Using VASP with SCAN, the volume per atom is calculated for candidates from 16 crystals that contain indium, one at a time, until one reaches 13.177 Å³ within 0.900 Å³. The mean atomic mass is already known for every candidate and is listed below.

| candidate | structure | mean atomic mass (u) |
|---|---|---|
| InCuSn | P4mm | 99 |
| InBiS2 | P-6m2 | 97 |
| InBiTe2 | R-3m | 145 |
| Sc3InC | Pm-3m | 52 |
| InAlSb2 | R3m | 96 |
| AlGaIn2N4 | I-4 | 48 |
| InNiBi | half-Heusler | 127 |
| Al2GaIn5Sb2P6 | Pm | 70 |
| Ga5InAs3P3 | Cm | 65 |
| ScInTe2 | R-3m | 104 |
| In6TeO12 | R-3 | 53 |
| InAuP2 | P-4m2 | 93 |
| YIn5N6 | P31m | 62 |
| LaAl2InO6 | R32 | 40 |
| Al6GaInN8 | C2/m | 29 |
| GaInSb2 | P3m1 | 107 |

Previous results show a tendency, within crystals that contain indium, for a higher mean atomic mass to go with a larger volume per atom. This informs the order in which candidates are examined. The search starts with Al6GaInN8, which gives 8.979 Å³. Since the result is below the target, Sc3InC is chosen next for its higher mean atomic mass of 52 u. Its result is 18.648 Å³. Drawing a straight line through the two latest results gives a mean atomic mass of about 39 u. LaAl2InO6, with 40 u, is the nearest of those remaining and gives 10.436 Å³. A straight line through the two most recent results gives an estimated mean atomic mass of 44 u for the target. AlGaIn2N4, whose mean atomic mass of 48 u is the nearest available, gives 12.981 Å³. This crystal is therefore the one being looked for.